### Search among crystals that contain aluminium for a target refractive index at 589 nm

Calculations with r2SCAN in VASP 6.6.1 are run on 14 crystals that contain aluminium, one after the other, until one has a refractive index at 589 nm of 2.85 within 0.05. The following table gives the band gap of every candidate. The values come from earlier calculations.

| candidate | structure | band gap (eV) |
|---|---|---|
| Sr2TaAlO6 | Fm-3m | 4.1 |
| LaScAl2O6 | P-3m1 | 4.0 |
| AlGa3Te2Se2S2 | P1 | 2.2 |
| AlGa4In3N8 | Pm | 1.1 |
| Al2AsN | Cm | 1.9 |
| Al2TeSeS | Cc | 3.0 |
| Al6As5N | P31m | 1.3 |
| La2ScAlO6 | R-3 | 4.9 |
| AlGaTeS2 | Pmm2 | 2.6 |
| Al7InP8 | P-3m1 | 0.0 |
| TaAlPb2O6 | P4/mmm | 1.9 |
| AlCuTe2 | R3m | 0.0 |
| Mn4Al5Ni | P4/mmm | 0.0 |
| AlGaTeS2 | Imm2 | 2.4 |

Earlier results for crystals that contain aluminium show that those with a larger band gap mostly have a lower refractive index at 589 nm. This guides the choice.

First candidate: AlGaTeS2 (Imm2). Result: 2.68.

To bring the value up, a crystal with a smaller band gap is chosen. This is Al2AsN (1.9 eV), which gives 3.05.

A linear estimate from the last two results gives a band gap of about 2.2 eV. The closest remaining candidate is AlGa3Te2Se2S2 (2.2 eV), which gives 2.84.

This crystal matches the target. No further candidates are needed.